So for HfN (zinc blende), we're looking for the volume per atom where the pressure comes out at 19 GPa, within 2 GPa. The runs are PBE, done in VASP 6.6.1. The choices are 13.314, 13.681, 14.053, 14.201, 14.423, 14.846, 15.163, 15.533, 15.681, 15.903 and 16.47 Å³. Those are the only settings we can run.

At 15.163 Å³, the result is −5 GPa. That's our starting point. So far the value is too low. We know that a smaller volume means a higher pressure. So the next setting is 14.201 Å³. It gives 8 GPa.

A linear estimate from the last two runs says about 13.39 Å³. Closest available is 13.314 Å³. It gives 25 GPa. Draw a straight line through the last two runs. It hits the target at about 13.63 Å³. The nearest setting we can use is 13.681 Å³. There we get 18 GPa. This one is within the tolerance. So we are finished. It took four runs.